Finding the biaxial strain in the (001) plane that gives CdCu2SnTe4 (I-42m) a chosen mean nearest-neighbour distance

We seek the biaxial strain in the (001) plane at which CdCu2SnTe4 (I-42m) has a mean nearest-neighbour distance of 2.609 Å, to within 0.002 Å, and determine it with PBEsol calculations in GPAW. Calculations are available only at the following settings: -1.2, 0, +1.2 and +2.4 %.

We begin at 0 % and obtain 2.615 Å.

It helps here to recall that stretching a crystal usually moves its atoms apart. The value obtained so far is too high, so the next run uses -1.2 %, on the side this indicates, and yields 2.606 Å. Here the search finds no suitable setting. The target of 2.609 Å falls between the results for -1.2 % and 0 %, yet both miss it by more than the tolerance. The best available choice is -1.2 %, with 2.606 Å. Linear interpolation between the two results suggests the target would be met at about -0.8 %.